Determination of the share of Cu replaced by Pd at which CoNiCu2 (Pmm2) attains a specified bulk modulus

Calculations with EAM in LAMMPS are used to establish the share of Cu replaced by Pd that gives CoNiCu2 (Pmm2) a bulk modulus of 139.32 GPa, to within 2.00 GPa. The available settings are restricted to 25, 50, 75 and 100 %.

At 50 %, a value of 144.28 GPa is obtained. Too high a value is obtained, and with one run alone the direction cannot be judged. A second run at 100 % gives 171.28 GPa. The direction was wrong, and the setting is therefore moved to the other side, to 25 %. This gives 139.14 GPa. With this result inside the tolerance, the search is complete after three runs.

The following table lists every run mentioned in the preceding text, in the sequence in which the runs were made.

```
share replaced (%),bulk modulus (GPa)
50,144.28
100,171.28
25,139.14
```